Suppose we need Ge3N4 (P31c) with a band gap of 2.245 eV, within 0.020 eV. Which biaxial strain in the (0001) plane achieves this? Calculations with LDA in the unnamed plane-wave code will tell. Calculations are available only at the following settings: -0.5, 0, +0.5 and +1 %.

Starting at 0 %, the calculation yields 2.470 eV. Because the result is too high and one run gives no direction, we add a run at +0.5 %, which yields 2.356 eV. From a linear estimate based on the last two results, the target lies near +0.99 %. At +1 %, the closest setting, the result is 2.237 eV. This is within the tolerance, so the search ends.

All of the runs discussed in the steps above are summarised in the table that follows, in the order they were made.

```
strain (%)  band gap (eV)
0                   2.470
0.5                 2.356
1                   2.237
```